The question is which of 12 point defects in crystals that contain molybdenum has a change in volume per atom of -0.83 %, within 0.10 %. The change in volume per atom is calculated with PBE+D3(BJ) in the unnamed code, one candidate at a time. From earlier calculations we already know the distance to the site's neighbours of each candidate:

```
candidate,crystal structure,defect,mean distance to neighbours (Å)
WMo3Se3S5,Pm,"Cl-doped, cell of 24 atoms",2.526
WMoTe4,P2_1/m,"Se-doped, cell of 24 atoms",2.536
NbW2MoSe8,P3m1,"In-doped, cell of 48 atoms",2.672
NbMoS4,Cm,25% Ta,2.443
TaMoSe4,P-6m2,"P-doped, cell of 24 atoms",2.413
NbWMo2S8,Cm,"P-doped, cell of 24 atoms",2.433
W2MoS6,Cm,"V-doped, cell of 36 atoms",2.349
W3MoTe4S4,Pm,"Br-doped, cell of 24 atoms",2.591
TiReMo2S8,Pmm2,"N-doped, cell of 24 atoms",1.978
NbMoSeS3,P3m1,"Br-doped, cell of 24 atoms",2.607
WMoS2O2,P-6m2,"Sb-doped, −1% biaxial strain in the (0001) plane, cell of 24 atoms",2.236
ReWMo2Se8,Imm2,12.5% P,2.418
```

Earlier results for point defects in crystals that contain molybdenum show that those with a larger distance to the site's neighbours mostly have a larger change in volume per atom. That is a useful guide when choosing the next candidate.

First up is Sb-doped WMoS2O2, with a change in volume per atom of -0.43 %. That is too high, so the next candidate should have a smaller distance to the site's neighbours: N-doped TiReMo2S8, with 1.978 Å. It gives -0.83 %. So this crystal is the one, found after two runs.